This section searches 11 point defects in crystals that contain tellurium for a change in volume per atom of -1.62 % within 0.10 %, calculating one candidate at a time with SevenNet-l3i5+D3(BJ) in SevenNet. Earlier calculations provide the distance to the site's neighbours for all candidates. These values are collected below.

| candidate | crystal structure | defect | mean distance to neighbours (Å) |
|---|---|---|---|
| Hf2TeSeS2 | Pm | In-doped, cell of 24 atoms | 2.79 |
| GaIn3TeSe3 | P3m1 | Sb-doped, cell of 32 atoms | 2.64 |
| Zn2TeS | R3m | 12.5% Ga | 2.53 |
| W2TeS3 | R3m | Ga-doped, cell of 24 atoms | 2.61 |
| Ga4Te2SeS | P3m1 | Sn-doped, cell of 32 atoms | 2.76 |
| Ga3InTeSe3 | P3m1 | P-doped, −0.75% biaxial strain in the (0001) plane, cell of 32 atoms | 2.31 |
| Mo4Te4Se3S | P3m1 | I-doped, cell of 36 atoms | 2.73 |
| Al4TeSeS2 | P3m1 | Cl-doped, cell of 32 atoms | 2.50 |
| Zn2TeSe | P3m1 | P-doped, cell of 36 atoms | 2.31 |
| WMoTe2S2 | P3m1 | Sb-doped, cell of 24 atoms | 2.75 |
| Li2ZrTeO6 | R3 | V-doped, cell of 40 atoms | 1.91 |

Among point defects in crystals that contain tellurium, a larger distance to the site's neighbours has mostly gone with a larger change in volume per atom in earlier results, and the choice is made accordingly. For Sb-doped GaIn3TeSe3, the first candidate, the calculation gives -0.22 %. Since the value is too high, the search moves to a smaller distance to the site's neighbours and takes P-doped Ga3InTeSe3 (2.31 Å), which yields -1.60 %. This crystal is therefore the one sought, and the search ends.